At what biaxial strain in the (001) plane does the volume per atom of AlInO3 (Cm) come to 11.15 Å³, within 0.03 Å³? This is settled by calculations with SIESTA using revPBE+D3. Calculations are available only at -3, -2, -1 and 0 %, so the answer has to be drawn from these settings.

At 0 %, the initial calculation yields 11.33 Å³. The result so far was too high, and since stretching a crystal usually gives it more volume, the next run used -2 %, which gave 10.99 Å³. Drawing a straight line through the last two points suggests roughly -1.1 %, so the run is made at the nearest setting, -1 %, which yields 11.16 Å³. As this result falls within the tolerance around the target of 11.15 Å³, the search stopped at this point.